### Searching over the biaxial strain in the (0001) plane for a wanted volume per atom in CrNi3 (R-3m)

The question is at what biaxial strain in the (0001) plane the volume per atom of CrNi3 (R-3m) equals 10.443 Å³, give or take 0.030 Å³. Each run is a PBE calculation in Quantum ESPRESSO. The choice is limited to -3.6, -2.4, -1.2 and 0 %. Settings in between can't be run.

The first run, at 0 %, gives 11.008 Å³. We are too high at the moment. Since stretching a crystal usually gives it more volume, −2.4 % is the sensible next step. It comes out at 10.641 Å³.

Drawing a straight line through the last two results gives roughly −3.7 %. The nearest setting we can use is −3.6 %, and it gives 10.455 Å³. Good enough. The search is finished.